Tuning the in-plane stress of Si2Ge (P-3m1) by biaxial strain in the (0001) plane

We search for the biaxial strain in the (0001) plane that brings the in-plane stress of Si2Ge (P-3m1) to -4.767 GPa ± 0.400 GPa, using r2SCAN in GPAW 26.7.0. No settings other than -2, -1, +1 and +2 % can be run.

Starting from +2 % gives 3.997 GPa. The search moves to +1 %, because the value is too high and more stretching needs more tensile stress. The result there is 2.083 GPa. A straight line through the two latest results crosses the target at roughly -2.6 %. With -2 % as the nearest available setting, the run gives -4.650 GPa. The tolerance is met, and the search concludes.